For GeSnI4 (single layer), the biaxial strain in its plane is sought at which the mean nearest-neighbour distance equals 3.0884 Å to within 0.0010 Å. Each run uses PBE in GPAW. Calculations are available only at -1.5, -0.75, 0, +0.75 and +1.5 %.

The search begins at 0 %, with a result of 3.0782 Å. It is known that stretching a crystal usually moves its atoms apart. With the value so far too low, the search moves to +0.75 %, which yields 3.0832 Å. A straight line through the two latest runs meets the target at roughly +1.53 %. The next run is therefore at +1.5 %, the nearest available setting, giving 3.0885 Å. The result lies within the tolerance, so the search stops here.